The question for AlGa2As3 (Imm2) is at which biaxial strain in the (001) plane its minimum direct gap reaches 1.911 eV, within 0.010 eV. We answer it with mBJ calculations in VASP. The atomic positions and cell shapes had already been relaxed with PBEsol before the present calculations. Runs exist for -1.6, -0.8, 0, +0.8 and +1.6 % and for no other settings, so the question has to be answered on this grid.

At 0 %, the starting point, the result is 1.875 eV. Too low, then. To learn which way to go, a second run is made at -0.8 %, and it gives 1.909 eV. This result is close enough to the target of 1.911 eV, and the search stops after two runs.